## Pressure and the density of TiNb3N4 (R-3m)

At which pressure does the density of TiNb3N4 (R-3m) equal 7.60 g/cm³, within 0.01 g/cm³? The question is answered by PBE calculations in VASP. Results may be obtained at 0, 1.5, 3 and 6 GPa, but not at intermediate or other settings.

The initial run is made at 0 GPa and gives 7.57 g/cm³.

At this stage the result was too low. It is known that pressure raises the density. Accordingly, the search moved to 3 GPa, where the calculated value was 7.64 g/cm³.

A linear estimate from the last two runs places the target near 1.3 GPa. The closest available setting is 1.5 GPa, which gives 7.60 g/cm³.

This satisfies the tolerance. In total the search comprised three runs.